To find the biaxial strain in the (0001) plane at which the mean nearest-neighbour distance of Ga2GeTe4 (R-3m) comes to 2.830 Å, give or take 0.002 Å, I did a series of rev-vdW-DF2 runs in VASP. Runs are possible at 0, +0.8, +1.6 and +2.4 % and at no other settings.

I began with +0.8 % and got 2.824 Å. The result so far is too low. Since stretching a crystal usually moves its atoms apart, I moved to +1.6 %, which gives 2.835 Å. Result of the search: no setting fits. 2.830 Å falls between the results for the neighbouring settings +0.8 % and +1.6 %, outside the tolerance of both. Closest is +1.6 % (2.835 Å). A straight line through the two results crosses the target at about +1.24 %.